Search over share of P replaced by As for a prescribed band gap of GaP (zinc blende)

The aim here is to find the share of P replaced by As for which GaP (zinc blende) has a band gap of 1.04 eV, to within 0.04 eV. Calculations were carried out with VASP at the PBEsol level. Runs are available at 0, 25, 50, 75 and 100 % and at no other settings.

The first run, at 100 %, gives 0.43 eV.

Since the first run was made at an extreme setting and the value obtained was too low, the remaining settings all lie on one side. Of these, 50 % is the next, and it gives 1.04 eV. This lies within the tolerance, and the search ends here.